### Finding the volume per atom that gives Cr (bcc) a chosen pressure

For Cr (bcc), we search for the volume per atom that gives a pressure of 25.0 GPa within 2.0 GPa. The calculations use RPBE in the unnamed plane-wave code. The available settings are 10.855, 11.327, 11.8, 12.271, 12.743 and 13.215 Å³, and no others.

Our first run uses 11.8 Å³ and returns 0.0 GPa. The current result is too low. It is known that a smaller volume means a higher pressure. The search accordingly steps to 10.855 Å³, where the value becomes 24.1 GPa. This is close enough to the target of 25.0 GPa, which ends the search after two runs.